### Finding a crystal with a given band gap among crystals of space group P3m1 that contain sulfur

We search 13 crystals of space group P3m1 that contain sulfur for one with a band gap of 1.29 eV. A deviation of up to 0.06 eV is accepted. Each candidate is calculated in turn with PBEsol in GPAW. The geometries come from an earlier relaxation with PBE, a separate method.

The mean atomic mass of all candidates is already available. It is listed below.

| candidate | mean atomic mass (u) |
|---|---|
| Cd2Hg2SeS3 | 100.1 |
| Cd2PbSeS2 | 95.9 |
| MgZn2Cd3S6 | 57.1 |
| Hg6TeSe2S3 | 132.1 |
| Hg2PbSeS2 | 125.2 |
| Zn2PbSeS2 | 80.2 |
| Zn3Hg5SeS7 | 93.9 |
| Zn3HgS4 | 65.6 |
| Sc2CS | 33.5 |
| Zn3Se2S | 64.4 |
| Mg4MnS5 | 31.2 |
| Mg3CdS4 | 39.2 |
| MgZn2SeS2 | 49.7 |

For crystals of space group P3m1 that contain sulfur, earlier results link mean atomic mass and band gap. When the mean atomic mass is higher, the band gap is mostly smaller. This guides the search.

The first candidate is Hg2PbSeS2. Its band gap comes out at 0.27 eV. The result is too low. The search moves to a lower mean atomic mass. The next candidate is Zn2PbSeS2, at 80.2 u. It yields 0.35 eV. This result is too low. A crystal with a lower mean atomic mass is tried next. That is Sc2CS, with a mean atomic mass of 33.5 u. It gives 1.25 eV. This crystal meets the target within the tolerance. No further candidates are needed.